The task is to find, among 9 crystals of space group Cc, one with a band gap of 2.82 eV (within 0.20 eV). Candidates are calculated one by one using PBEsol in GPAW. For reference, the table below gives the formation energy of the candidates, taken from earlier calculations.

| candidate | formation energy (eV/atom) |
|---|---|
| SiO2 | −2.768 |
| TaNbSb2 | −0.128 |
| Ga2SeS2 | −0.636 |
| ZrSnTe2S2 | −0.721 |
| BaPCl | −1.047 |
| SiCO4 | −1.836 |
| WMoN2 | −0.522 |
| RbZnH2I3O | −1.124 |
| Cs4SnTeS3 | −0.965 |

Among crystals of space group Cc, a higher formation energy has mostly gone with a smaller band gap in earlier results. That guides the choice here.

The search opens with Ga2SeS2, whose band gap is 1.08 eV.

The last result sits below the target. Next comes RbZnH2I3O, with its lower formation energy of −1.124 eV/atom, and it gives 2.82 eV.

That matches 2.82 eV within the tolerance, so this is our crystal.